We sought the biaxial strain in the (0001) plane at which the mean nearest-neighbour distance of AlBPN (R3m) reaches 1.7640 Å within 0.0009 Å, using SevenNet-l3i5 calculations in SevenNet. Calculations are available only at the following settings: -1, 0, +1 and +2 %.

The first run, at -1 %, gives 1.7464 Å.

Because stretching a crystal usually moves its atoms apart, a value that is too low indicates on which side the target lies. The next run was therefore made at 0 % and yielded 1.7522 Å.

From a linear estimate based on the last two runs, the target should be reached near +2.0 %. The run at +2 %, the nearest available setting, gives 1.7642 Å.

This lies within the tolerance of the target value, and the search therefore stops here.